Finding a crystal with the wanted minimum direct gap among crystals that contain sulfur

Using PBE in VASP 6.6.1, we go through 14 crystals that contain sulfur one at a time, looking for a minimum direct gap of 3.10 eV within 0.10 eV. From earlier calculations we already know the formation energy of each candidate:

| candidate | formation energy (eV/atom) |
|---|---|
| NbTlS3 (Pnma) | −0.76 |
| Al5AuS8 (F-43m) | −0.92 |
| ZnPb3Se2S2 (I4/mmm) | −0.45 |
| SnPb2SeS2 (Cm) | −0.50 |
| Zn5TeSe2S2 (I-4m2) | −0.67 |
| GaHgS2Cl (P2/m) | −0.32 |
| Be3Cd3Se2S4 (P3m1) | −0.64 |
| K5AgS3 (P-62m) | −0.81 |
| MgCdS2 (R-3m) | −0.95 |
| Sc2ZrS2N2 (P-6m2) | −1.40 |
| CaZn3S4 (Amm2) | −0.99 |
| BaLi2S2 (P-3m1) | −1.61 |
| KNaH2S2 (Pccm) | −0.72 |
| AlAuS2 (P6_3/mmc) | −0.73 |

Earlier results give a guide for crystals that contain sulfur: when the formation energy is higher, the minimum direct gap is mostly smaller.

The first candidate, Be3Cd3Se2S4, comes out at 0.97 eV. Below the target, so we choose Sc2ZrS2N2, whose formation energy of −1.40 eV/atom is lower, and obtain 0.76 eV. The rule of thumb fails for Sc2ZrS2N2, whose result moves away from the target. The formation energy is not everything, so the search goes on. Since the result is below the target, we pick BaLi2S2, with a lower formation energy of −1.61 eV/atom. Result: 3.10 eV. That matches 3.10 eV within the tolerance, so this crystal is our answer.